There are 10 crystals that contain bismuth to choose from, and the target is a band gap of 3.08 eV, within 0.10 eV. Each candidate gets its own LAK calculation in VASP. Structural relaxation was done beforehand, with PBE. Known values of mean atomic mass for all candidates are collected below.

```
candidate           mean atomic mass (u)
KTi2BiO6 (Amm2)                       44
RbLaBi (I4/mmm)                      144
Sr2TaBiO6 (I4/m)                      66
Sr2InCdBi4 (I-4m2)                   155
SnPbBiP (R3m)                        141
Ba2NbBiO6 (P4/mmm)                    67
Al3BiO6 (R3)                          39
AlFeBi2O6 (P4/mmm)                    60
ScFeBi2O6 (R3)                        61
NbBiO4 (P-4m2)                        61
```

Guided by earlier results for crystals that contain bismuth, the search relies on the finding that those with a higher mean atomic mass mostly show a smaller band gap.

The first candidate is SnPbBiP, and its band gap comes out as 0.00 eV. Below the target, then. Next in line is AlFeBi2O6, chosen for its lower mean atomic mass of 60 u, and it gives 0.00 eV. Since the value is below the target, Al3BiO6 follows, its mean atomic mass of 39 u being lower. It returns 3.38 eV. Joining the last two results with a straight line points to a mean atomic mass of roughly 41 u. That makes KTi2BiO6, with 44 u, the next choice. It returns 3.12 eV. This crystal fits, and the search ends here.